Using GLLB-SC in GPAW, I searched for the biaxial strain in its plane at which BiSbSe3 (single layer) has a band gap of 1.092 eV, within 0.030 eV. Before these runs, all structures were relaxed with PBEsol. Settings other than 0, +1.2, +2.4 and +4.8 % could not be run, so only those values are covered.

At 0 %, the first calculation comes out at 1.274 eV. With the first run at the end of the range already too high, the search could only move one way. Running +2.4 % gave 0.902 eV. Based on a straight line through the previous two runs, about +1.2 % should do it. Running at +1.2 %, the nearest option, gives 1.082 eV. That matches 1.092 eV within tolerance, so the search is done.